Among 12 crystals that contain tungsten, we look for one with a formation energy of -0.421 eV/atom, within 0.030 eV/atom. Each candidate is calculated in turn with PET-OMAD-S in UPET 0.3.1. Known from earlier work, the volume per atom of each candidate is shown below.

```
candidate	structure	volume per atom (Å³)
ZrAlWC	P-6m2	14.7
TaW2Mo	P4/mmm	16.0
TiTa2WSi4	Pmm2	15.0
Ti2W3	Fmmm	15.9
WC	rock salt	10.3
Ta3VW2N6	Pmm2	10.1
TiAlW2	P4/mmm	15.4
TiAl6W	P4/mmm	15.1
TaWCN	Cm	10.5
TiWSi2	P-6m2	14.6
Zr2V2ReW	C2/m	16.8
TiTa2W2C5	C2/m	10.5
```

Earlier results for crystals that contain tungsten show that those with a larger volume per atom mostly have a higher formation energy. This guides the choice among the candidates. Starting with TiTa2WSi4, we obtain a formation energy of -0.355 eV/atom. Since the value exceeds the target, TiWSi2 follows, with a smaller volume per atom of 14.6 Å³. It yields -0.351 eV/atom. Against the rule of thumb, TiWSi2 lies further from the target. Other factors than the volume per atom play a part, and we go on. Since the value exceeds the target, TiTa2W2C5 follows, with a smaller volume per atom of 10.5 Å³. It yields -0.450 eV/atom. With a value this close to the target of -0.421 eV/atom, this crystal is the answer, found after three runs.